The question is at which biaxial strain in the (100) plane the density of Ba2CrCuF8 (Fmmm) reaches 4.25 g/cm³, within 0.01 g/cm³. Calculations with PET-OMat-S in UPET 0.3.1 answer it. Runs are available only at the following settings: -1.5, -0.75, 0, +0.75 and +1.5 %.

At +0.75 % the result is 4.28 g/cm³. The result up to now is too high. The relevant fact is that stretching a crystal usually lowers its density. This points toward +1.5 %. At +1.5 % the value is 4.25 g/cm³. The tolerance is met. The search is complete after two runs.